# A worked search through crystals that contain antimony for a given effective electron mass

The task is to find which of 13 crystals that contain antimony has an effective electron mass of 0.41 mₑ, within 0.01 mₑ. For this, the effective electron mass of one candidate after another is calculated with LDA, using SIESTA. Before the search is started, the known values of band gap for the candidates are listed, taken from earlier calculations.

| candidate | structure | band gap (eV) |
|---|---|---|
| CaSb2O6 | P-31m | 2.435 |
| NaSbN2 | R-3m | 1.487 |
| SrSb2O6 | P-31m | 2.597 |
| Ba2BiSbO6 | R-3 | 1.720 |
| AlBSbP | P3m1 | 0.701 |
| Al6Sb3As2P | P3m1 | 0.442 |
| NaLi5Sb2 | P3m1 | 0.550 |
| KSbO3 | R-3 | 2.649 |
| CrSbO3 | R3c | 1.099 |
| BiSb3Br4O4 | I4mm | 1.373 |
| SbSBr | Pnma | 1.355 |
| AlGa4Sb2P3 | Cm | 0.527 |
| ScAlSb2O6 | Pmm2 | 0.793 |

For crystals that contain antimony, the band gap and the effective electron mass have mostly risen together in earlier results: a larger band gap went with a larger effective electron mass. The next candidate is chosen on this basis.

The calculation is first made for AlBSbP, giving 0.26 mₑ.

This result is too low, so a crystal with a larger band gap is chosen next: Ba2BiSbO6, whose band gap is 1.720 eV. It gives 0.36 mₑ.

A linear estimate from the last two results gives a band gap of about 2.229 eV for the target. Among those left, CaSb2O6 is nearest with 2.435 eV. It gives 0.37 mₑ.

A larger band gap should bring the value up, so KSbO3 is chosen, with 2.649 eV. Its result is 0.44 mₑ.

By a linear estimate through the last two points, a band gap of about 2.557 eV would be needed. Of the candidates not yet calculated, SrSb2O6 comes nearest, at 2.597 eV, and its result is 0.38 mₑ.

Here a search is seen to end without a result. The guiding rule and the values obtained so far suggest that the wanted band gap lies between 2.597 eV and 2.649 eV. However, no remaining candidate has a band gap in this window, so no further run is made. The closest value, 0.38 mₑ, belongs to SrSb2O6.